A minimum direct gap of 2.7 eV, within 0.1 eV, is the target. The 13 candidates are crystals that contain magnesium, and each is calculated individually with PBEsol+D3(BJ) in GPAW. Structural relaxation preceded these calculations and was done with PBE.

The mean atomic mass of each candidate is already known and listed below.

\begin{tabular}{lr}
\hline
candidate & mean atomic mass (u) \\
\hline
SrMgH4 (Cmc2\_1) & 19.33 \\
Mg2SiGeO6 (Cm) & 24.53 \\
MgZnO2 (R-3m) & 30.42 \\
Mg3Cd3Te5Se (P3m1) & 93.93 \\
MgZnGa4O8 (F-43m) & 35.47 \\
Mg2Cd3Te4S (Cm) & 92.83 \\
Mg2Ga2O5 (P2\_1/m) & 29.78 \\
MgZnCd2Te4 (Cm) & 103.11 \\
MgZn3O4 (Amm2) & 35.56 \\
Ba2MgB6O12 (R-3) & 26.47 \\
MgZnAl4O8 (F-43m) & 23.26 \\
Mg3ZnO4 (Pm-3m) & 25.29 \\
Mg5Te3Se2 (C2/m) & 66.23 \\
\hline
\end{tabular}

Among crystals that contain magnesium, a higher mean atomic mass mostly goes with a smaller minimum direct gap, as earlier results show. The search uses this to choose the next candidate.

The first candidate, Mg5Te3Se2, gives 0.9 eV. A result that is too low calls for a lower mean atomic mass. The candidate Ba2MgB6O12 has 26.47 u. It yields 5.4 eV. Since the result is too high, MgZn3O4 is chosen next for its higher mean atomic mass of 35.56 u. It yields 1.2 eV. Line through the last two results: mean atomic mass ≈ 32.31 u. Nearest candidate left is MgZnO2 at 30.42 u. It gives 2.7 eV. The target was 2.7 eV, and this result lies within the tolerance. This crystal is therefore the one that was sought.